# Share of Ga replaced by B as a control on the mean nearest-neighbour distance of GaAlAs2 (P3m1)

For GaAlAs2 (P3m1), we search for the share of Ga replaced by B that yields a mean nearest-neighbour distance of 2.4591 Å within 0.0100 Å, running PBEsol calculations in GPAW. We restrict the runs to 0, 33.3, 66.7 and 100 %, and no intermediate settings are computed.

The first run, at 66.7 %, gives 2.2355 Å. This is too low, and a single run does not show which way to go, so a second run follows at 33.3 %. It gives 2.2958 Å. The last step goes the right way but not far enough, so the next run moves further, to 0 %, and gives 2.4596 Å. The value now falls within the tolerance, which ends the search after three runs. An interpolation between the runs locates exactly 2.4591 Å near 0.1 %.